### A wanted effective electron mass among crystals of space group P4/mmm

Which of these 12 crystals of space group P4/mmm has an effective electron mass of 0.203 mₑ, within 0.010 mₑ? I calculate the effective electron mass one candidate at a time, with LDA in FLEUR. The geometries come from an earlier PBEsol relaxation. From previous calculations, the candidates have the following band gaps:

\begin{tabular}{lr}
\hline
candidate & band gap (eV) \\
\hline
Cs2TaNbO6 & 1.32 \\
K3BaSe2I & 0.83 \\
ScAlN2 & 0.56 \\
BaSrTi2O6 & 1.77 \\
BaSrF4 & 6.25 \\
K3BaSe2Cl & 0.85 \\
Sr2TiPbO6 & 0.35 \\
Li2ClF & 6.15 \\
K3BaSe2Br & 0.81 \\
Cs3I2Br & 3.60 \\
NaTi2BiO6 & 1.91 \\
Li2PdBr4 & 0.39 \\
\hline
\end{tabular}

I rely on a trend seen in earlier results for crystals of space group P4/mmm: a larger band gap usually means a larger effective electron mass. BaSrF4 comes first. It gives 0.534 mₑ. The result is above the target, so the next pick has a smaller band gap. That is BaSrTi2O6, with 1.77 eV, and it gives 0.546 mₑ. Against expectation, BaSrTi2O6 ends up further from the target. Other things besides the band gap matter. I carry on. Since the last result was too high, a candidate with a smaller band gap was taken. For Sr2TiPbO6 (0.35 eV), 0.212 mₑ was obtained. This crystal fits, which ends the search.